The task is to identify, among 12 films with (100) faces, a crystal whose ionisation energy equals 5.143 eV within 0.100 eV. Calculations are performed with PBE in CP2K for one candidate at a time. Before these calculations, the crystal structures had been relaxed with PBEsol. Earlier calculations provide the band gap for every candidate, and these values are collected in the table below.

\begin{tabular}{lrrr}
\hline
candidate & crystal structure & film & band gap (eV) \\
\hline
TiAg4S4(100) & I-42m & 8.8 Å & 0.57 \\
YNbO4(100) & P2\_1 & 5.1 Å & 2.78 \\
Si2GeC(100) & Pmn2\_1 & 6.5 Å & 0.52 \\
KLaTi2O6(100) & I-42m & 8.2 Å & 2.33 \\
TiSiO4(100) & Cmmm & 12.5 Å & 1.27 \\
Zn2TeSe(100) & Pmn2\_1 & 6.2 Å & 2.24 \\
Si2Ge2SnC(100) & Imm2 & 3.6 Å & 0.80 \\
Al2B3N5(100) & C2 & 6.3 Å & 3.29 \\
Pb6TeSe2S3(100) & C2/m & 12.8 Å & 0.91 \\
ZrHfO4(100) & P2\_1 & 5.0 Å & 3.39 \\
Cd2Hg3Te3Se2(100) & Imm2 & 4.5 Å & 1.61 \\
Sn4PbSe5(100) & I4/mmm & 4.2 Å & 1.17 \\
\hline
\end{tabular}

The choice of candidate follows a trend seen in earlier results for films with (100) faces: where the band gap is larger, the ionisation energy is mostly higher as well. For TiSiO4(100), with which the search opens, the result is 7.544 eV. The result is above the target, so we continue with Si2GeC(100), a candidate with a smaller band gap (0.52 eV), and obtain 5.051 eV. This lies within the tolerance around the target of 5.143 eV, so this crystal is the one sought, found after two runs.